**Finding the pressure that gives CaF2 (fluorite) its desired band gap**

The aim here is to find the pressure at which CaF2 (fluorite) attains a band gap of 6.96 eV, to within 0.03 eV. The answer comes from calculations with PBE, run in the unnamed plane-wave code. Calculations are available only at the following settings: -2, -1, 0, 3, 7, 15, 30, 50, 75 and 100 GPa.

Starting at 0 GPa gives a value of 7.14 eV. The value exceeds the target. Since one point alone gives no direction, a further run follows at 15 GPa, yielding 8.01 eV.

On a linear estimate from the last two runs, the target lies near -3.1 GPa. The nearest setting on offer is -2 GPa, with a result of 6.98 eV. The value is acceptably close to 6.96 eV, and no further runs are required.